Target mean nearest-neighbour distance of ZrMo2 (cubic Laves): scan in pressure

For ZrMo2 (cubic Laves), the pressure is varied until the mean nearest-neighbour distance is within 0.0020 Å of 2.7931 Å. All runs use PBEsol in the unnamed code. No runs are provided outside the set 0, 2.5, 5 and 10 GPa.

A first calculation at 2.5 GPa gives 2.8043 Å. The current value is too high. Since pressure usually brings the atoms closer together, the next setting is 10 GPa, which gives 2.7737 Å. A linear estimate based on the last two runs gives 5.2 GPa. The closest available setting is 5 GPa. It yields 2.7937 Å. This value meets the target within the tolerance, and the search is finished after three runs.

The following table lists every run described above, in order of execution.

```
pressure (GPa)  mean nearest-neighbour distance (Å)
2.5                                          2.8043
10                                           2.7737
5                                            2.7937
```